## How to pick, from crystals that contain tungsten, a crystal with a chosen formation energy

Our question: among 10 crystals that contain tungsten, which one has a formation energy of -1.02 eV/atom, to within 0.03 eV/atom? Each candidate is calculated separately with rev-vdW-DF2 in VASP.

From earlier calculations, we already know the volume per atom of each candidate. They are listed here.

```
candidate    structure  volume per atom (Å³)
PtWSnTe6          P3m1                  27.5
ReWMo2Se8         Pmm2                  20.4
PtWSe2S2          P3m1                  20.2
TiWMo2S8          Pmm2                  18.0
TiWTe2Se2        P-6m2                  23.4
ReWSe4          P2_1/m                  21.1
WSiBi2O8            Pm                  15.2
W2Mo2Te6SeS         Pm                  24.0
NbReW2Se8         Pmm2                  20.7
Ti2W2Te5Se3       P3m1                  24.4
```

When we look at earlier results for crystals that contain tungsten, a larger volume per atom tends to go with a higher formation energy. That gives us a sensible way to choose.

To begin, we take PtWSnTe6, which gives -0.04 eV/atom.

We are above the target, so we go to ReWSe4, whose volume per atom of 21.1 Å³ is smaller. This gives -0.36 eV/atom.

To bring the value down toward the target, we try TiWMo2S8, with a smaller volume per atom of 18.0 Å³. The result is -1.06 eV/atom.

Since the value falls short, we look for a larger volume per atom. PtWSe2S2 has 20.2 Å³, and its result is -0.38 eV/atom.

The search is now finished, and it has not found the crystal we were after. From the rule behind the search and the values computed so far, the volume per atom should fall between 18.0 Å³ and 20.2 Å³. Checking the remaining candidates shows that none of them is in this range. The nearest result came from TiWMo2S8, at -1.06 eV/atom.